We search for the share of O replaced by S that brings the density of CaO (rock salt) to 3.4 g/cm³ within 0.1 g/cm³, using PBEsol in CP2K. The setup permits calculations at 0, 25, 50, 75 and 100 % and at no other settings.

Starting at 50 %, the result is 2.8 g/cm³. The value falls short of the target. A single run gives no direction, so we try 0 % next and get 3.4 g/cm³. This lies within the tolerance around the target of 3.4 g/cm³, so the search stops after two runs.